The question was which of these 15 crystals of space group Cm that contain lead has a formation energy of 0.209 eV/atom, give or take 0.040 eV/atom. I ran the candidates one by one with PET-OMat-S in UPET. These are the mean nearest-neighbour distances from earlier calculations, one per candidate.

```
candidate,mean nearest-neighbour distance (Å)
MgZnPb2Te4,2.826
GePbSb2TeSe4,2.704
SnPb2Te2Se,3.080
Pb7Te3Se3S,3.050
Si5SnPbC5,2.001
Si3Pb5C2,2.362
Si4Ge5Pb,2.446
Si4Ge7Pb3,2.494
Si5Ge4PbC2,2.150
Ge6SnPbTe8,2.867
SiGe2PbS5,2.368
CdAg2PbTeS3,2.591
Zn3PbTe2SeS,2.536
Zn2HgPbTe4,2.752
Si3Sn2Pb3,2.618
```

Among crystals of space group Cm that contain lead, a larger mean nearest-neighbour distance mostly goes with a lower formation energy. That guides the choice here.

1. The first candidate was Ge6SnPbTe8. Its formation energy came out at -0.156 eV/atom.
2. The result was below the target. So I went to a smaller mean nearest-neighbour distance and chose Zn3PbTe2SeS (2.536 Å). That gave -0.472 eV/atom.
3. Zn3PbTe2SeS went the wrong way, despite the rule of thumb. Mean nearest-neighbour distance clearly isn't the whole story. The search continued. Being below the target, this points to a crystal with a smaller mean nearest-neighbour distance, and Si5Ge4PbC2, at 2.150 Å, yields 0.316 eV/atom.
4. That is too high, so I picked a crystal with a larger mean nearest-neighbour distance: Si3Pb5C2, at 2.362 Å. It gave 0.472 eV/atom.
5. The result for Si3Pb5C2 moved away from the target, against the rule of thumb. So mean nearest-neighbour distance isn't all that counts. I carried on with the search. A larger mean nearest-neighbour distance is needed after this high result, and Si4Ge7Pb3, at 2.494 Å, is calculated next, giving 0.188 eV/atom.

That matches 0.209 eV/atom within the tolerance. This is the one. It took five runs.